The question to be answered is at which strain along [1-100] under uniaxial stress the band gap of WMoSe2S2 (P-6m2) reaches 0.559 eV, within 0.008 eV. It is answered by calculations with PBE+D3(BJ) in VASP 6.6.1. Only a limited set of settings is available for the calculations, namely -1, -0.5, 0, +0.5 and +1 %.

The search is begun at 0 %, where 0.596 eV is found. A value above the target is obtained, and a second point is needed to see the trend. At −1 %, the result is 0.678 eV. From a linear estimate based on the last two results, the target should be reached near +0.45 %. The run is therefore made at +0.5 %, the closest setting available, and 0.556 eV is obtained. This value is accepted, as it lies within the tolerance of the target.